The question here is the shear strain between [010] and [001] at which the mean nearest-neighbour distance of NbWCN (Pmm2) comes to 2.1866 Å, within 0.0007 Å. It is answered by calculations with PBE in GPAW 26.7.0. Calculations can be done at 0, +2.25, +4.5 and +6.75 % and at no other setting.

The first run, at 0 %, gives 2.1957 Å. A value that is too high at the outermost setting leaves a single direction open. The search therefore continues with +4.5 % and obtains 2.1865 Å. This agrees with 2.1866 Å to within the tolerance, and the search is complete.